# Sifting through crystals that contain oxygen for a given band gap

Which of 13 crystals that contain oxygen has a band gap of 4.144 eV, within 0.200 eV? Calculations with r2SCAN+D3(BJ) in VASP, one candidate at a time, can find out. The structures themselves come from an earlier relaxation with PBE. The table below lists the mean atomic mass of each candidate, known beforehand.

| candidate | mean atomic mass (u) |
|---|---|
| AlGaIn2O6 (R3) | 42.2 |
| AlGa2InO6 (Cm) | 37.7 |
| SnO2 (I-4) | 50.2 |
| ZnO (rock salt) | 40.7 |
| AlInO3 (R3c) | 38.0 |
| BaLaSn2O6 (R32) | 61.0 |
| Mg5ZnO6 (C2/m) | 23.6 |
| In2O3 (Pnma) | 55.5 |
| GaCuSn2O6 (R3) | 46.7 |
| CO2 (I-4m2) | 14.7 |
| RbTlBi2O4 (C2) | 96.5 |
| CuO (P4_2/mmc) | 39.8 |
| Si2GeSn3O12 (P1) | 37.6 |

For crystals that contain oxygen, earlier calculations suggest that the band gap is mostly smaller when the mean atomic mass is higher. The choice of candidates follows that trend.

The first candidate is AlInO3, and its band gap comes out as 2.888 eV.

Since the value is below the target, Si2GeSn3O12 follows, its mean atomic mass of 37.6 u being lower. It returns 3.035 eV.

To bring the value up, a crystal with a lower mean atomic mass is chosen: Mg5ZnO6, at 23.6 u. It gives 4.123 eV.

That matches the target of 4.144 eV, so this crystal is the one sought.